The question is at which biaxial strain in the (110) plane the mean nearest-neighbour distance of MnFeNi6 (P4/mmm) reaches 2.4490 Å, within 0.0020 Å. Calculations with PBEsol in VASP answer it. Calculations are available only at -2.25, -1.5, -0.75 and 0 %, so the answer must be chosen from these settings.

A first calculation at 0 % yields 2.4607 Å.

The value so far is too high. Since stretching a crystal usually moves its atoms apart, the next run uses -0.75 %, which gives 2.4478 Å. This agrees with the target of 2.4490 Å within the tolerance, so the search ends after two runs.